We seek the share of O replaced by S that brings the mean nearest-neighbour distance of WO3 (ReO3 type) to 1.89 Å. The tolerance is 0.02 Å. Calculations use r2SCAN in VASP 6.6.1. Calculations are available only at 0, 33.3, 50, 83.3 and 100 %.

The search begins at 50 %, with a result of 2.07 Å.
This is too high. One run does not show which way to go. A second run at 33.3 % gives 2.01 Å.
Still short of the target. A run further on, at 0 %, yields 1.90 Å.
The tolerance is met, and the search ends here.

All runs described above are listed below in order.

```
share replaced (%)  mean nearest-neighbour distance (Å)
50                                                 2.07
33.3                                               2.01
0                                                  1.90
```